The target is an effective electron mass of 0.63 mₑ, within 0.02 mₑ. The candidates are 12 crystals of three elements. One candidate at a time is calculated with PBE+D3(BJ) in SIESTA 5.4.2.

Earlier calculations give the minimum direct gap of each candidate. The table lists these values.

| candidate | minimum direct gap (eV) |
|---|---|
| ZnSn3O4 (Pmm2) | 1.742 |
| NaBF4 (Cmcm) | 8.357 |
| LiGaF4 (R-3m) | 4.601 |
| CaBrCl (P2/m) | 4.652 |
| KAgO (I4/mmm) | 1.608 |
| Sn4Se3S5 (P3m1) | 0.825 |
| Mg3HgO4 (Cmmm) | 1.221 |
| ZnCd3Cl8 (C2/m) | 3.799 |
| BaLi4N2 (I4_1/amd) | 1.121 |
| Si3PbC4 (Pmm2) | 1.100 |
| ZnSiN2 (R3m) | 0.744 |
| Al2SeS (R3m) | 2.498 |

Earlier results for crystals of three elements show a trend. Those with a larger minimum direct gap mostly have a larger effective electron mass. This guides the choice of candidate. First, ZnSn3O4 is calculated. It gives 0.48 mₑ. The value is too low. The search moves to a larger minimum direct gap. For ZnCd3Cl8, with 3.799 eV, the result is 0.37 mₑ. The step to ZnCd3Cl8 went the wrong way. The rule of thumb does not always hold. The minimum direct gap is one factor among others. A result that is too low calls for a larger minimum direct gap. The candidate NaBF4 has 8.357 eV. It yields 0.62 mₑ. With this result the search is complete after three runs. This crystal is the answer.